At which biaxial strain in the (001) plane does the mean nearest-neighbour distance of CaTe (rock salt) reach 3.13 Å, within 0.01 Å? We answer this with PET-OMat-S calculations in UPET. The choice is limited to -3.6, -2.4, -1.2 and 0 %. A run at a setting in between is not possible.

Our first calculation is at 0 %. It yields 3.20 Å. So far the result is too high. Because stretching a crystal usually moves its atoms apart, the next setting is -2.4 %. It gives 3.12 Å. This meets the target. At -2.4 %, the value is 3.12 Å. The search took two runs.